## A screen of crystals of two elements for a chosen mean nearest-neighbour distance

Among 10 crystals of two elements, we look for a mean nearest-neighbour distance of 2.93 Å. A deviation of up to 0.04 Å is accepted. Candidates are calculated one by one with PBEsol+D3, using SIESTA.

The mean atomic mass is already known for each candidate. The table lists it.

\begin{tabular}{lrr}
\hline
candidate & structure & mean atomic mass (u) \\
\hline
MgO2 & Pa-3 & 18.8 \\
AlN & wurtzite & 20.5 \\
Si5C3 & P-43m & 22.1 \\
KF & rock salt & 29.0 \\
LiO & P-62m & 11.5 \\
Ga2O3 & C2/m & 37.5 \\
CO2 & C2/c & 14.7 \\
ZnS & P6\_3mc & 48.7 \\
CdS & wurtzite & 72.2 \\
MgI2 & P6\_3mc & 92.7 \\
\hline
\end{tabular}

For crystals of two elements, a higher mean atomic mass mostly means a larger mean nearest-neighbour distance. We use this to choose the next candidate.

We calculate Si5C3 first. It gives 1.99 Å.

Below the target. Next candidate: CdS, with a higher mean atomic mass of 72.2 u. Result: 2.50 Å.

This is too low. So the next crystal should have a higher mean atomic mass. We take MgI2, with mean atomic mass 92.7 u. It gives 2.92 Å.

So this is the crystal we were looking for.